For Hf2Ti5IrSi8 (Pm), the volume per atom is to be brought to 15.485 Å³, within 0.030 Å³, by choice of biaxial strain in the (010) plane. Each run is a calculation with PBEsol in the unnamed plane-wave code. The calculations are restricted to the settings 0, +1.2, +2.4 and +3.6 %.

Starting at 0 % gives 14.889 Å³. The last result is too low, and stretching a crystal usually gives it more volume. Accordingly, +2.4 % is tried next. It yields 15.302 Å³. The linear estimate from the last two runs is about +3.5 %. The next run is at the nearest setting, +3.6 %, and gives 15.504 Å³. The tolerance is met, so no further run is needed.

The following table gives all runs in chronological order.

| strain (%) | volume per atom (Å³) |
|---|---|
| 0 | 14.889 |
| 2.4 | 15.302 |
| 3.6 | 15.504 |